The aim is to locate the strain along [100] under uniaxial stress for which Si3C2 (Cm) has a volume per atom of 11.86 Å³, accurate to 0.01 Å³, and unnamed-code calculations at the PBEsol level serve this purpose. Calculations are available only at -3.6, -2.4, -1.2 and 0 %, so the answer has to be drawn from these settings.

Starting at 0 %, one obtains 11.92 Å³.

The result so far was too high, and since stretching a crystal usually gives it more volume, the next run used -1.2 %, which gave 11.86 Å³. The result is therefore close enough to the target, and the search concluded after two runs.